Target lattice parameter a for TiIr3O8 (C2/m): search over pressure

This search targets a lattice parameter a of 8.986 Å, within 0.006 Å, for TiIr3O8 (C2/m), varying the pressure. All runs use PET-OMAD-S in UPET. Runs can be performed at 0, 2.5, 5 and 10 GPa, and at no other setting.

Starting at 0 GPa, the calculation returns 9.022 Å. It is known that pressure usually shortens the lattice parameters. As the value was too high, the search moved to 2.5 GPa, and the result was 8.987 Å. With 8.987 Å at 2.5 GPa, the target of 8.986 Å is met. In total, two runs were made.